## Screening of crystals of four elements for a specified mean nearest-neighbour distance

Using PBEsol in VASP 6.6.1, we calculated the mean nearest-neighbour distance for one candidate at a time in order to find which of 16 crystals of four elements reaches 2.0951 Å within 0.0300 Å.

The candidates and their known mean atomic masses are listed in the table below.

| candidate | structure | mean atomic mass (u) |
|---|---|---|
| SnPbSeO2 | P4/mmm | 87.38 |
| CsLiBi2O6 | R32 | 65.38 |
| GaAgHg2S4 | I-42m | 88.38 |
| Mn2PdSe2S | P3m1 | 67.72 |
| Rb2Au2I3Cl3 | P1 | 105.19 |
| Ba2Mn2As2O | P6_3/mmc | 78.63 |
| Ta2Nb2Mo2C3 | C2/m | 86.18 |
| CdSi2GeO7 | C2 | 32.11 |
| MnFe2CuGe2 | P3m1 | 62.57 |
| Mg3ZnS3O | Amm2 | 31.31 |
| Al2InP2N | Imm2 | 40.79 |
| SrCaNi8Sn4 | I422 | 76.58 |
| Hf2Ta3CN4 | Cm | 96.79 |
| TaCr3CN3 | P3m1 | 48.87 |
| Fe2CoCuB4 | Imm2 | 34.68 |
| Zn4TeSeS2 | P3m1 | 66.53 |

For crystals of four elements, previous calculations indicate that those with a higher mean atomic mass mostly also have a larger mean nearest-neighbour distance, and the next candidate was chosen on this basis. We began with Zn4TeSeS2, for which the mean nearest-neighbour distance was calculated to be 2.3857 Å. Since the value was too high, Al2InP2N was calculated next, its mean atomic mass of 40.79 u being lower. The result was 2.0972 Å. As the value lies within the tolerance, this is the crystal sought, found after two runs.